At which biaxial strain in the (0001) plane does the band gap of ScIn3O6 (R3) reach 2.757 eV, within 0.010 eV? We answer this with LAK calculations in VASP 6.6.1. The geometries were taken from an earlier relaxation carried out with PBE. The choice is restricted to the settings -0.8, 0, +0.8 and +1.6 %, since runs are possible at these values only.

A first calculation at 0 % yields 2.844 eV. The value is above the target. One run alone cannot tell us the direction, so we try +0.8 % next and obtain 2.757 eV. The result falls within the tolerance, which completes the search in two runs.